**Adjustment of biaxial strain in the (0001) plane to reach a set band gap for MoTeSe (P-6m2)**

For MoTeSe (P-6m2), the biaxial strain in the (0001) plane giving a band gap of 0.26 eV, to within 0.02 eV, was sought through a series of calculations with LDA in Elk 10.4.9. The geometries used here came from an earlier relaxation with rev-vdW-DF2. Only the settings -3, -2, -1 and 0 % were open to calculation.

Starting at 0 %, the calculation returned 0.58 eV. At the outermost setting, the first run had returned a value above the target. The search continued on the one remaining side with -2 %, which gave 0.40 eV. From the last two runs, a linear estimate placed the target at roughly -3.6 %. The nearest setting available was -3 %, which gave 0.25 eV. With this value inside the tolerance, the search was complete after three runs.